The question here is at which strain along [0001] under uniaxial stress the density of CsGa7 (R-3m) reaches 5.67 g/cm³, within 0.01 g/cm³. We answer it with PBEsol calculations in VASP 6.6.1. The available settings are -1, 0, +1 and +2 %, and no others can be run.

Starting at 0 %, we get 5.71 g/cm³. We know that stretching a crystal usually lowers its density. With the current value too high, that points toward +2 %, which comes out at 5.63 g/cm³. A straight line through the last two runs reaches the target at about +1.0 %. The nearest available setting is +1 %, which gives 5.67 g/cm³. That lands within the tolerance, so we are done after three runs.